We want the biaxial strain in the (110) plane at which Mo3Si (Pm-3n) has a mean nearest-neighbour distance of 2.527 Å, within 0.001 Å. The calculations for this are done with CHGNet 0.3.0 in the chgnet package. For this question, the runs are limited to -3, -2, -1 and 0 %. Other settings cannot be computed here.

The first run, at 0 %, gives 2.536 Å.

Our result is too high, so we need to move the setting. We know that stretching a crystal usually moves its atoms apart. That points us to -1 %, which gives 2.527 Å. That is close enough to the target of 2.527 Å, so the search stops here after two runs.